Goal: a transverse strain of -0.417 % ± 0.050 % for BaSrTi2O6 (P4mm), by varying the strain along [110] under uniaxial stress. Calculations: PBEsol, GPAW 26.7.0. The calculations can be run at -1.6, -0.8, +0.8 and +1.6 % and at no other setting.

First, at -1.6 %, the result is 0.519 %. Because a crystal that is stretched in one direction usually shrinks across it, a value that is too high calls for +0.8 %. Result: -0.228 %. Drawing a straight line through the last two results gives roughly +1.41 %. The closest setting, +1.6 %, yields -0.446 %. The result is close enough to -0.417 %, so the search is complete after three runs.